# Finding the share of Zn replaced by Mg that gives Zn2TeSe (I-42d) the wanted lattice parameter c

The task here is to find the share of Zn replaced by Mg at which Zn2TeSe (I-42d) has a lattice parameter c of 11.7771 Å, allowing 0.0300 Å either way. The calculations use r2SCAN in the unnamed code. The settings at which I am able to carry out runs are 0, 25, 50, 75 and 100 %.

I begin at 75 %, which gives 12.2127 Å. The value is too high. With only one run I cannot tell in which direction to move, so I try 100 % next and obtain 12.3684 Å. If I draw a straight line through the last two results, it meets the target near 5 %. I run the closest available setting, 0 %, and obtain 11.7711 Å. This result lies within the tolerance of the target value, so no further run is needed.

For reference, here are all the runs from this section, in the order I carried them out.

| share replaced (%) | c (Å) |
|---|---|
| 75 | 12.2127 |
| 100 | 12.3684 |
| 0 | 11.7711 |